Goal: find the strain along [010] under uniaxial stress that brings the volume per atom of Cd2TeSe (Cm) to 31.97 Å³ within 0.03 Å³, using r2SCAN calculations in GPAW. Only the following settings can be run: -3, -1.5, 0, +1.5 and +3 %.

My first setting was 0 %, which gives 31.76 Å³. Status: the value is too low. From physics, stretching a crystal usually gives it more volume. I therefore ran +3 % next, which returned 31.99 Å³. That meets the target within tolerance. I ended the search after two runs.